Using HSE06@PBE in GPAW, we look for the pressure at which Cs3AuTe (P6_3/mmc) has a minimum direct gap of 2.5 eV, give or take 0.1 eV. The crystal structures were relaxed beforehand with PBEsol, a different method from the one used for these values. In this workflow the setting can take the values 0, 1, 2 and 4 GPa and nothing in between.

The search begins with a run at 0 GPa, which gives 2.7 eV. With the first result too high and the first setting already at the edge of the range, there is only one direction left to search. Running 2 GPa next gives 2.1 eV. The linear estimate from the last two runs is about 0.7 GPa, so the next run is at 1 GPa, the nearest available setting. It gives 2.5 eV. The result is within the tolerance, which ends the search.